Task: among 14 crystals of space group R3m, find one with a maximum zone-centre phonon frequency without LO shift of 227 cm⁻¹ (tolerance 20 cm⁻¹). Method: MACE-MPA-0, in MACE, one candidate per run. For each candidate, the bulk modulus is already available from earlier calculations:

```
candidate	bulk modulus (GPa)
RuBiO3	117
GeSb7	35
SiGe3Sn6	48
HfTiAl4C5	204
Sc2Hf3C4O	205
Zn4Te2SeS	47
Zn2Pb3SeS4	42
LiInAsCl	27
Co2NiCu2	169
Si9Sn5	72
In2AsP	60
TaVSiC	176
Co2Cu4Pt	154
Si3Ge5C2	78
```

For crystals of space group R3m, earlier results indicate that bulk modulus and maximum zone-centre phonon frequency without LO shift mostly rise together: a higher bulk modulus usually means a higher maximum zone-centre phonon frequency without LO shift. The next candidate is picked on this basis.

First, Co2NiCu2. Result: 251 cm⁻¹.

Since the last result is too high, the next candidate has a lower bulk modulus: Co2Cu4Pt, at 154 GPa, giving 235 cm⁻¹.

This meets the target of 227 cm⁻¹, so the search ends with this crystal.